At which share of O replaced by N does the gap between filled and empty levels of NbVO5 (Cc) reach 1.294 eV, within 0.300 eV? Calculations with PBEsol in VASP 6.6.1 answer this. The available settings are limited to 0, 3.33, 5 and 10 %.

The first run, at 10 %, gives 0.470 eV. Run one, at the end of the available range, fell short of the target. This left settings on a single side only. The next choice was 5 %, with a result of 0.678 eV.

The last step went the right way but not far enough, so the next run is at 3.33 %. It gives 0.769 eV. Still short of the target after a step in the right direction, the search moves on to 0 %: 2.029 eV. Settings 0 % and 3.33 % are neighbours, and the target of 1.294 eV lies between their results. Neither result falls within the tolerance. The closest is 3.33 %, with 0.769 eV. A linear interpolation between the two reaches the target at about 1.9 %.